Calculations with PBEsol, performed in GPAW, are used to determine the biaxial strain in the (001) plane at which the mean nearest-neighbour distance of Al2GaBAs4 (P-42m) equals 2.2822 Å to within 0.0020 Å. Within this study, a crystal can be evaluated at -1.2, 0, +1.2 and +2.4 % only.

The search begins at −1.2 %, where the result is 2.2499 Å. So far the value is too low. It is known that stretching a crystal usually moves its atoms apart. The search therefore moves to +1.2 %, and the result is 2.2712 Å. Drawing a straight line through the two most recent points, one expects the target at roughly +2.4 %. The run at +2.4 %, the nearest available setting, gives 2.2816 Å. This is within the tolerance around the target, and no further runs are needed. The search required three runs in total.